**Finding the pressure at which Ca2ZnCl2O2 (I4/mmm) reaches a target mean nearest-neighbour distance**

At which pressure does the mean nearest-neighbour distance of Ca2ZnCl2O2 (I4/mmm) reach 2.29 Å, within 0.01 Å? Calculations with r2SCAN in VASP answer this. Calculations can be done at 0, 5, 10 and 15 GPa and at no other setting.

The first run, at 0 GPa, gives 2.33 Å. It is known that pressure usually brings the atoms closer together. With the current value too high, the search continues at 5 GPa, which yields 2.29 Å. The result lies close enough to 2.29 Å, so the search stops after two runs.